For Zn3TeS2 (P3m1), the biaxial strain in the (0001) plane that gives a minimum direct gap of 0.17 eV within 0.01 eV is determined with LDA, using VASP. Calculations can be carried out at -1, 0, +1 and +2 % and at no other settings.

The first run, at 0 %, gives 0.23 eV.

This is too high, and one run does not show which way to go, so a second run is made at −1 %. It gives 0.18 eV.

This is within the tolerance, and the search ends after two runs.